This brief looks among 11 crystals of three elements for one with a formation energy of -0.439 eV/atom, with a tolerance of 0.090 eV/atom. Runs use vdW-DF-C09 in SIESTA 5.4.2, one candidate at a time.

Known values of the mean atomic mass for the candidates:

| candidate | structure | mean atomic mass (u) |
|---|---|---|
| Ti3NbN4 | Pm-3m | 37 |
| AlWN2 | P-3m1 | 60 |
| ZrCo2Sn | Heusler | 82 |
| TiWO4 | P-6m2 | 49 |
| WMoO4 | P-6m2 | 57 |
| GaIn4As5 | I-4 | 90 |
| Pb2TeSe | P3m1 | 155 |
| Al2PN | R3m | 25 |
| Sr3SbAs | Pm-3m | 92 |
| WMoSe4 | P3m1 | 99 |
| V3MoO8 | Cm | 31 |

Among crystals of three elements, a higher mean atomic mass has mostly gone with a higher formation energy in earlier results. This guides which candidate I try next.

1. First, V3MoO8: -2.567 eV/atom.
2. That is too low, so I turn to a crystal with a higher mean atomic mass: Sr3SbAs, at 92 u. It gives -0.988 eV/atom.
3. From a straight line through the two latest results, the target lies near a mean atomic mass of 113 u. WMoSe4, with 99 u, is closest and gives -0.401 eV/atom.

It matches the target of -0.439 eV/atom, and I stop after three runs.